For CdH2O2 (single layer), we search for the biaxial strain in its plane that gives a film height of 4.17 Å, within 0.01 Å, using PET-OMat-S as implemented in UPET 0.3.1. We compute this quantity only at -2, -1, 0, +1 and +2 %.

At 0 %, the calculation yields 4.13 Å.

This is too low, and a single run does not show which way to go, so we add a second run at -1 %, which gives 4.17 Å.

The result meets the tolerance, and no further runs are needed.